Search among crystals that contain vanadium for a crystal with the wanted maximum zone-centre phonon frequency without LO shift

Which of these 11 crystals that contain vanadium comes to a maximum zone-centre phonon frequency without LO shift of 747 cm⁻¹ within 10 cm⁻¹? Candidates are taken one at a time, with PBEsol calculations in the unnamed code.

Earlier calculations give the following values of volume per atom for the candidates.

| candidate | volume per atom (Å³) |
|---|---|
| SrVPb2 (I4/mmm) | 27.9 |
| Ti2V2Si4As3P (I4mm) | 14.4 |
| VWCS (R3m) | 11.9 |
| HfNbV2N4 (P-6m2) | 9.6 |
| Nb2VWO8 (Cmm2) | 11.1 |
| NbVO4 (Pmn2_1) | 11.8 |
| V2AlC (R3m) | 11.7 |
| VW3N4 (P3m1) | 11.3 |
| V2W3C5 (P-6m2) | 9.8 |
| VH (rock salt) | 7.4 |
| VTl2CS (P-6m2) | 19.4 |

Previous results suggest that, for crystals that contain vanadium, the maximum zone-centre phonon frequency without LO shift is mostly lower where the volume per atom is larger. Candidates are picked with this in mind.

First up is Ti2V2Si4As3P, which gives 518 cm⁻¹.

The value falls short, so we pick VH, with a smaller volume per atom of 7.4 Å³. Result: 1044 cm⁻¹.

The last two results, joined by a straight line, point to a volume per atom of about 11.4 Å³. Running VW3N4 (11.3 Å³), the nearest remaining, gives 748 cm⁻¹.

This is the crystal we were looking for, so the search stops here.